Crystals of space group P4/mmm: screening by basal-plane phonon-limited resistivity at 300 K

This record asks which of 13 crystals of space group P4/mmm has a basal-plane phonon-limited resistivity at 300 K of 16.7 μΩ cm, to within 0.8 μΩ cm. The basal-plane phonon-limited resistivity at 300 K is calculated for one candidate at a time with PBEsol in the unnamed code. Previous calculations supply the Drude plasma energy of each candidate, shown in the table that follows.

```
candidate	Drude plasma energy (eV)
Ti2RuMo	6.75
ZrTaB2	6.33
Zr2CN	6.09
Hf2AlCu	4.23
Ti2CN	5.91
NbW3	7.32
AgAu	8.37
ZrTaAl2	5.32
Ti2AlMo	4.21
Al2NiPt	6.97
Hf2CN	6.48
In4AgAu	7.46
NiCu3	6.43
```

Among crystals of space group P4/mmm, a higher Drude plasma energy has mostly gone with a lower basal-plane phonon-limited resistivity at 300 K in earlier results. The search used this as a guide.

Starting with AgAu, the calculated basal-plane phonon-limited resistivity at 300 K is 2.3 μΩ cm. To bring the value up, a candidate with a lower Drude plasma energy is needed. Zr2CN, whose Drude plasma energy is 6.09 eV, gives 14.0 μΩ cm. On a linear estimate the target corresponds to a Drude plasma energy of about 5.56 eV. Among those left, ZrTaAl2 lies closest with 5.32 eV. Its result is 16.4 μΩ cm. As this is close enough to the target of 16.7 μΩ cm, no further crystals were examined.